For BN (Fmm2), which biaxial strain in the (010) plane gives a minimum optical phonon frequency of 745 cm⁻¹? A result within 2 cm⁻¹ counts. We find out with rev-vdW-DF2 in VASP 6.6.1. The calculations can be done at -3.6, -2.4, -1.2 and 0 %. No other settings are available.

The first try is at −1.2 %, and it gives 737 cm⁻¹. This is below the target. One point alone shows no direction, so we add a run at −2.4 %. It gives 727 cm⁻¹.

The linear estimate from the last two runs is about −0.2 %. The nearest setting is 0 %. There we get 744 cm⁻¹. Good, that is within the tolerance. No more runs are needed.